## How a crystal with a target substitution energy is picked out from gallium-doped crystals that contain germanium

The task is to find which of 9 gallium-doped crystals that contain germanium has a substitution energy of 0.37 eV, within 0.03 eV. For this, the substitution energy of one candidate after another is calculated with PET-OMat-S, using UPET 0.3.1.

The distance to the site's neighbours of each candidate is known from earlier calculations and is listed in the following table.

| candidate | crystal structure | defect | mean distance to neighbours (Å) |
|---|---|---|---|
| Si5GeSn2 | Cmm2 | Ga-doped, cell of 32 atoms | 2.533 |
| Si5GeC4 | Imm2 | Ga-doped, cell of 30 atoms | 2.031 |
| Si14GeSn | P-42m | Ga-doped, cell of 32 atoms | 2.416 |
| SiGe4Sn3 | P-43m | Ga-doped, cell of 32 atoms | 2.527 |
| Ge2SnTe2Se | P3m1 | Ga-doped, cell of 24 atoms | 2.932 |
| SiGe7 | Amm2 | Ga-doped, cell of 32 atoms | 2.481 |
| Si7Ge | R3m | Ga-doped, cell of 32 atoms | 2.386 |
| Si3Ge2SnN8 | C2 | Ga-doped, cell of 28 atoms | 1.929 |
| SiGe | P-6m2 | Ga-doped, cell of 32 atoms | 2.419 |

Among gallium-doped crystals that contain germanium, a larger distance to the site's neighbours has mostly been found together with a lower substitution energy in earlier results. The search is guided by this rule.

A value of 0.62 eV is obtained for Ga-doped Si5GeC4, the first candidate. The value is too high. The next candidate is therefore Ga-doped Si7Ge, whose distance to the site's neighbours of 2.386 Å is larger, and 0.39 eV is found for it. The target, 0.37 eV, is met within the tolerance, so the search ends with this crystal after two runs.